HfSnO4 (Cmmm): which biaxial strain in the (001) plane gives a minimum direct gap of 2.322 eV, to within 0.008 eV? Calculations with PBEsol in ABINIT 10.8.3 should answer this. We are restricted to -1, -0.5, 0, +0.5 and +1 %. Any other setting cannot be run.

The first calculation, at +1 %, comes out at 2.234 eV.

A value below the target at the end of the range leaves only one direction open. The run with +0.5 % comes next and gives 2.276 eV.

A straight line through the last two runs reaches the target at about −0.05 %. Nearest available setting is 0 %, which gives 2.320 eV.

This is close enough to 2.322 eV, so the search ends here, after three runs.